Elastic constant C44 among crystals that contain zirconium

We look for a crystal with an elastic constant C44 of 91 GPa, allowing 3 GPa. There are 14 candidates, all crystals that contain zirconium. The calculations use EAM in LAMMPS, one candidate at a time. Earlier calculations give the mean nearest-neighbour distance of each candidate. The table lists them.

| candidate | mean nearest-neighbour distance (Å) |
|---|---|
| Zr4CoAg (I422) | 2.79 |
| ZrTiCu2 (P4mm) | 2.69 |
| ZrTa (R-3m) | 3.07 |
| ZrTaCu2 (P4mm) | 2.68 |
| ZrNi3 (Cu3Au type) | 2.63 |
| ZrTaW2Mo4 (R-3m) | 2.75 |
| Zr2CuPt (P4/mmm) | 2.82 |
| ZrPd5 (F-43m) | 2.75 |
| ZrAg5 (F-43m) | 2.84 |
| Zr2Ta (P3m1) | 2.95 |
| Zr2Ti3 (R-3m) | 2.91 |
| ZrFe2 (cubic Laves) | 2.58 |
| ZrAlCu2 (Heusler) | 2.70 |
| ZrAl3 (I4/mmm) | 2.92 |

For crystals that contain zirconium, those with a larger mean nearest-neighbour distance mostly have a lower elastic constant C44. This guides the choice.

The calculation for ZrAg5 comes first. It gives an elastic constant C44 of 43 GPa.

The value is too low. A smaller mean nearest-neighbour distance should help, so we try ZrNi3 (2.63 Å). It gives 79 GPa.

That is too low. So a crystal with a smaller mean nearest-neighbour distance is next: ZrFe2, with 2.58 Å. It gives 111 GPa.

Result: no crystal found. The runs so far and the search rule place the mean nearest-neighbour distance between 2.58 Å and 2.63 Å. No untried candidate lies in that range. The closest value came from ZrNi3, with 79 GPa.